Hf3Se5S (R3): finding the biaxial strain in the (0001) plane that gives a chosen mean nearest-neighbour distance

Which biaxial strain in the (0001) plane brings the mean nearest-neighbour distance of Hf3Se5S (R3) to 2.609 Å, within 0.001 Å? Calculations with rev-vdW-DF2, carried out in VASP, settle this. Only the settings -1, -0.5, 0, +0.5 and +1 % can be computed.

At 0 %, the calculation yields 2.614 Å. The value so far is too high. It is known that stretching a crystal usually moves its atoms apart. The next setting is therefore -0.5 %, on the side this points to. It gives 2.610 Å. With this result the target is met within the tolerance. In total the search took two runs.